**Tuning the mean nearest-neighbour distance of Zn7HgTe8 (Pm) by biaxial strain in the (010) plane**

For Zn7HgTe8 (Pm) I looked for the biaxial strain in the (010) plane that gives a mean nearest-neighbour distance of 2.6473 Å, accepting a deviation of up to 0.0020 Å. The calculations were done with Stillinger-Weber in LAMMPS. The settings open to me are -1.5, 0, +1.5 and +3 %. Nothing in between can be run.

At −1.5 % the result is 2.6255 Å.

The value so far is too low. Since stretching a crystal usually moves its atoms apart, I moved to 0 %, which gave 2.6463 Å. The result is within tolerance of the target, so no further runs are needed. Total: two runs.